### Biaxial strain in the (0001) plane and the minimum direct gap of AlGaCu2O4 (P-3m1)

The task is to find the biaxial strain in the (0001) plane at which the minimum direct gap of AlGaCu2O4 (P-3m1) reaches 2.07 eV, within 0.01 eV. PBEsol calculations in VASP provide the answer. The available runs cover -1, 0, +1 and +2 % and no settings in between.

Starting at -1 %, the result is 2.15 eV. The search opens at the extreme end of the range, and the result there is too high. That leaves settings on one side only. We run +1 % next and obtain 2.07 eV. This lies within the tolerance around the target of 2.07 eV, so the search stops after two runs.